Using HSE06@PBE in GPAW, we determined the strain along [010] under uniaxial stress required for the minimum direct gap of HfPtSe2S2 (Pm) to equal 1.11 eV within 0.02 eV. The structures were not relaxed in this step but had already been optimised with PBE+D3(BJ). Runs are available at -3, -2, -1 and 0 % and at no other settings.

The first calculation, at 0 %, gave 1.35 eV. An extreme setting was used for the first run, and its value exceeded the target. The remaining candidates therefore all lay to one side of it. Moving to -1 % gave 1.26 eV. From a linear estimate through the last two runs, the target should be reached at roughly -2.7 %. At -3 %, the closest accessible setting, the value was 1.07 eV. As the target lies between the values at -3 % and -1 %, a calculation at -2 % followed. This gave 1.17 eV. Although the target of 1.11 eV is bracketed by the results for -3 % and -2 %, two neighbouring settings, neither lies within the tolerance, so the search stops without a match. The closest result is 1.07 eV, obtained with -3 %. Interpolating linearly, the target would be reached at roughly -2.6 %.